The aim was to find which of 14 point defects in crystals that contain lithium has a gap between filled and empty levels of 1.037 eV to within 0.100 eV. Candidates were calculated one after another with Quantum ESPRESSO at the PBEsol level. Earlier calculations provide the distance to the site's neighbours for every candidate. These values are given below.

| candidate | crystal structure | defect | mean distance to neighbours (Å) |
|---|---|---|---|
| Li2O | antifluorite | Cd-doped, cell of 48 atoms | 2.289 |
| NaLiNb2O6 | R3 | Zn-doped, cell of 40 atoms | 2.194 |
| Li2MgSi | P-43m | As-doped, cell of 32 atoms | 2.980 |
| BaLi2MgP2O8 | P-3 | As-doped, cell of 42 atoms | 1.715 |
| LiNbO3 | R3c | Ti-doped, cell of 40 atoms | 1.974 |
| LiF | I4/mmm | 6.25% O, −1.6% biaxial strain in the (001) plane | 2.028 |
| LiCrO2 | R-3m | N-doped, cell of 28 atoms | 2.059 |
| LiCl | Immm | S-doped, +1.6% biaxial strain in the (110) plane, cell of 32 atoms | 2.578 |
| Li2CrF6 | P4_2/mnm | Fe-doped, cell of 36 atoms | 1.870 |
| LiNbO2 | P6_3/mmc | Ca-doped, cell of 32 atoms | 2.216 |
| Li2HfMoO6 | R3 | W-doped, cell of 40 atoms | 1.926 |
| Li2Ti6O13 | C2/m | 7.69% N | 2.063 |
| Li2BeSiO4 | C222_1 | 6.25% F | 1.725 |
| RbLiSe | P4/nmm | Cd-doped, cell of 24 atoms | 2.797 |

For point defects in crystals that contain lithium, earlier results indicate that the gap between filled and empty levels is mostly smaller when the distance to the site's neighbours is larger. This relation was applied in selecting the candidates.

1. The first candidate was Fe-doped Li2CrF6, for which a gap between filled and empty levels of 0.000 eV was obtained.
2. A crystal with a smaller distance to the site's neighbours was required, since the result was too low. For As-doped BaLi2MgP2O8, with 1.715 Å, the calculation yielded 4.870 eV.
3. Since the value exceeded the target, Li2BeSiO4 with 6.25% F, with a larger distance to the site's neighbours of 1.725 Å, was calculated next, yielding 1.067 eV.

This crystal is therefore the one that was sought, and the search was ended.